We want to find the thickness of a film with (110) faces at which ZnPt (P4/mmm) has a density of states near the Fermi level of 0.31 states/eV per atom, to within 0.01 states/eV per atom. The calculations use PBE in FLEUR MaX-R8.1. Keep in mind that the runs are limited to 6.1, 10.2, 14.2 and 18.3 Å.

Our first calculation is at 18.3 Å, and it gives 0.27 states/eV per atom. We started at the edge of the range and landed too low. From here the search can only go one way, so we try 10.2 Å. This gives 0.35 states/eV per atom. Between 10.2 Å and 18.3 Å lies the answer, so we go to 14.2 Å next. The result is 0.30 states/eV per atom. This lands close enough to 0.31 states/eV per atom, and we stop.